Searching crystals of space group P3m1 that contain sulfur for a chosen minimum optical phonon frequency

The task is to find which of 11 crystals of space group P3m1 that contain sulfur has a minimum optical phonon frequency of 105.4 cm⁻¹, within 2.0 cm⁻¹. We shall calculate the minimum optical phonon frequency with PET-OMAD-S in UPET, taking one candidate after another. Earlier calculations provide the following values of the volume per atom for the candidates.

| candidate | volume per atom (Å³) |
|---|---|
| Ga2CS | 15.81 |
| Zn3SeS2 | 20.24 |
| Cd3TeS2 | 27.64 |
| MgZn2CdS4 | 21.37 |
| Cd4Hg2Se5S | 27.78 |
| Hg3SeS2 | 26.45 |
| CdZnS2 | 21.90 |
| ZnHgSeS | 23.74 |
| Zn6CdHgS8 | 20.57 |
| MgZn2S3 | 20.28 |
| Cd3SeS2 | 25.84 |

A helpful pattern from earlier results on crystals of space group P3m1 that contain sulfur is that a larger volume per atom usually comes with a lower minimum optical phonon frequency. We follow it when choosing.

Our first calculation is for Cd4Hg2Se5S, and it gives 17.9 cm⁻¹. That falls short of the target, so we choose a candidate with a smaller volume per atom, namely Ga2CS at 15.81 Å³. The calculation gives 104.3 cm⁻¹. That is close enough to the target of 105.4 cm⁻¹, so the search ends with this crystal.